**Finding a wanted density of states near the Fermi level among crystals of space group R3m that contain tin**

Which of 9 crystals of space group R3m that contain tin has a density of states near the Fermi level of 0.103 states/eV per atom, within 0.020 states/eV per atom? The density of states near the Fermi level is calculated one candidate at a time with r2SCAN+rVV10 in VASP. Structures were taken from an earlier relaxation with PBE.

Known values of the mean atomic mass for all candidates:

```
candidate,mean atomic mass (u)
SnPb3,185
SiGe4Sn5,91
Ge3Sn,84
Si3Ge5Sn2,68
Al4SnC2,36
SnPbBiP,141
Sn5As3,102
Si5Ge3Sn2,60
SnPbBiSb,164
```

In earlier results for crystals of space group R3m that contain tin, mean atomic mass and density of states near the Fermi level mostly rise together. We pick candidates with this in mind.

A first calculation on Ge3Sn gives 0.049 states/eV per atom. The value is below the target, so we pick a higher mean atomic mass. Sn5As3 has 102 u and gives 0.512 states/eV per atom. A linear estimate from the last two results gives a mean atomic mass of about 86 u. The closest remaining candidate is SiGe4Sn5 (91 u), which gives 0.131 states/eV per atom. The search ends without a match. Based on the results so far and the search rule, the wanted crystal should have a mean atomic mass between 84 u and 91 u. No untried candidate falls in that range. The closest result was for SiGe4Sn5, at 0.131 states/eV per atom.